The task is to pick from 8 crystals of space group P3m1 the one whose effective hole mass is 0.348 mₑ, to within 0.020 mₑ. Each candidate in turn is calculated with PBEsol, using VASP 6.6.1.

Earlier calculations give the band gap of each candidate:

| candidate | band gap (eV) |
|---|---|
| CdPbSeS | 0.89 |
| TiSiSn2O8 | 3.02 |
| LaYSe3 | 1.51 |
| CsRb3CuIrC4 | 0.75 |
| YAl4InN6 | 1.52 |
| Al3GaSb4 | 0.42 |
| ZnPb3Se4 | 0.66 |
| LuZnAgP2 | 0.36 |

Earlier results for crystals of space group P3m1 link the two properties: a larger band gap usually means a larger effective hole mass. We use this to choose. The first calculation, for YAl4InN6, gives an effective hole mass of 0.780 mₑ. The value is too high. Next comes CdPbSeS, whose band gap is smaller, at 0.89 eV. It gives 0.656 mₑ. We need to come down, so we choose ZnPb3Se4, whose band gap is smaller, at 0.66 eV. This gives 0.497 mₑ. Assuming a straight line through the last two results, the target lies at a band gap of about 0.44 eV. We pick Al3GaSb4, whose band gap of 0.42 eV is closest, and get 0.137 mₑ. The search ends without a match. By the results so far and the search rule, the wanted crystal should have a band gap between 0.42 eV and 0.66 eV. No untried candidate lies in that range. The closest result was ZnPb3Se4's, at 0.497 mₑ.